Target formation energy: -2.228 eV/atom, within 0.050 eV/atom. Candidates: 14 crystals that contain silicon. Calculated one by one, PBEsol, VASP.

Earlier calculations give the volume per atom of each candidate. They are listed below.

| candidate | volume per atom (Å³) |
|---|---|
| MgZn2CdSi2O8 (C2) | 11.989 |
| Ta2Nb2Si3Ge (Pm) | 15.875 |
| Si5Ge (P2/m) | 20.456 |
| Ta5Pt3Si8 (Pm) | 14.908 |
| Si7Sn9 (P3m1) | 27.673 |
| FeCo2Si6 (P-3m1) | 12.568 |
| LaYRu4Si4 (Cmmm) | 16.785 |
| NiPdSi (P3m1) | 12.596 |
| TiPdSi (half-Heusler) | 16.348 |
| Sr2SiCN4 (C2/m) | 17.675 |
| Co2Ni3Si10 (I4/mmm) | 12.718 |
| Si3Sn (I-42d) | 17.996 |
| Ru2Si3Ge (Pn-3m) | 15.360 |
| Si4Pb (R3m) | 23.295 |

We pick using a trend seen before in crystals that contain silicon. Those with a larger volume per atom mostly have a higher formation energy. The trend is not assumed beyond crystals that contain silicon.

Began with Ta5Pt3Si8, which gives -0.459 eV/atom. The value is too high. With a smaller volume per atom of 11.989 Å³, MgZn2CdSi2O8 is next and gives -2.216 eV/atom. That matches the target of -2.228 eV/atom. This is the crystal we looked for.